Finding the pressure that gives Cs2IF (R-3m) a chosen change in volume per atom

Using PBE in VASP, we search for the pressure at which the change in volume per atom of Cs2IF (R-3m) equals -19.50 %, give or take 0.70 %. Calculations are available only at 1.5, 3, 4.5 and 6 GPa, so the answer has to be one of these settings.

The first run, at 6 GPa, gives -22.78 %. Too low at the outermost setting: the remaining candidates all lie on one side. Moving to 3 GPa, we obtain -15.05 %. From a straight line through the two latest points, the target should lie at roughly 4.7 GPa. A run at 4.5 GPa, the nearest setting to this, yields -19.36 %. That is close enough to -19.50 %, and the search stops after three runs.